On the uniaxial strain along z needed for a given volume per atom in AlN (zinc blende)

For AlN (zinc blende), the aim is a volume per atom of 10.55 Å³, within 0.02 Å³, and the uniaxial strain along z needed for it is sought through calculations with PBEsol in the unnamed plane-wave code. Runs could be performed at -3, -2.5, -2, -1.5, -1, -0.5, 0, +0.5, +1, +1.5 and +2 % and at no other settings.

Starting at -2 %, the value obtained is 10.28 Å³.

The value so far was too low. Since stretching a crystal usually gives it more volume, the next run moved to -0.5 %, which gave 10.43 Å³.

On a straight line through the two latest results, the target falls at about +0.70 %, and the run at +0.5 %, the nearest available setting, gives 10.54 Å³.

Since this is within the tolerance of the target value, the search was complete after three runs.